Share of P replaced by As that gives LiZnP (half-Heusler) the wanted volume per atom

This run series determines the share of P replaced by As at which the volume per atom of LiZnP (half-Heusler) reaches 16.32 Å³, within 0.10 Å³. Each run is a PBE calculation in VASP 6.6.1. Runs are possible only at the following settings: 0, 25, 50, 75 and 100 %.

The search starts at 75 %. The result is 17.25 Å³. The result lies above the target. The direction of change is not yet known. The next run, at 50 %, gives 16.77 Å³.

A straight line through the last two runs reaches the target at about 27 %. The nearest available setting is 25 %. The run at 25 % gives 16.30 Å³. The result matches the target of 16.32 Å³ within the tolerance. No further runs are needed.